Using CP2K 2026.2 with PBEsol, I searched for the thickness of a film with (10-10) faces at which the surface energy of NbSiC2 (P6_3mc) comes to 1.78 J/m², within 0.01 J/m². The settings we could run are 5.5, 8.3, 11.1 and 13.9 Å. Nothing in between was computed.

Starting point 11.1 Å, result 1.73 J/m². The value is below the target, but one run says nothing about the slope. A second run at 5.5 Å gives 1.85 J/m².

Since the target falls between 5.5 Å and 11.1 Å, I tried 8.3 Å in between and got 1.78 J/m². That meets the target of 1.78 J/m² within the tolerance. The search is finished.